The objective was a formation energy of -0.4262 eV/atom, within 0.0900 eV/atom, from one of 12 crystals of space group P2_1/c. Candidates were calculated one after another in VASP 6.6.1 with PBEsol.

The mean atomic mass was known for each candidate in advance:

```
candidate  mean atomic mass (u)
La2MgZrO6                  48.9
CrPbO4                     53.9
NiPtGe2                    99.8
Sn2P2O7                    37.4
PbS2O5                     43.9
Sn2As2O7                   45.4
Sn2Sb2O7                   53.9
Pb2O3                      92.5
BaPSe3                     81.0
La2CdSnO6                  60.5
NbNO                       41.0
La2MgTiO6                  44.6
```

Among crystals of space group P2_1/c, earlier data showed mean atomic mass and formation energy mostly rising together: a higher mean atomic mass usually meant a higher formation energy. Candidates were picked accordingly.

Run one was done for BaPSe3 and gave -1.0281 eV/atom.

To bring the value up, a higher mean atomic mass was needed. Pb2O3, at 92.5 u, was calculated and returned -1.0970 eV/atom.

Against expectation from the mean atomic mass, the result for Pb2O3 moved away from the target. The search was continued. Since the value fell short of the target, NiPtGe2 was chosen for its higher mean atomic mass of 99.8 u. The result was -0.4343 eV/atom.

This crystal satisfied the criterion, and the search was closed.